# Which share of S replaced by Se brings the lattice parameter a of HfS2 (CdI2 type) to its target value

Our aim was to locate the share of S replaced by Se at which HfS2 (CdI2 type) has a lattice parameter a of 6.2703 Å, allowing a deviation of 0.0100 Å, and we did this through a series of PBE+D3(BJ) calculations in VASP. The set of settings we were able to run comprises 0, 25, 50, 75 and 100 % and nothing else.

The search opened with a run at 0 %, which gave 6.2307 Å.

Since the first result was too low and had come from a setting at the edge of the range, every remaining candidate lay on a single side of it. The search moved to 25 %, and this run gave 6.2761 Å. That is close enough to the target of 6.2703 Å, and no further runs were needed.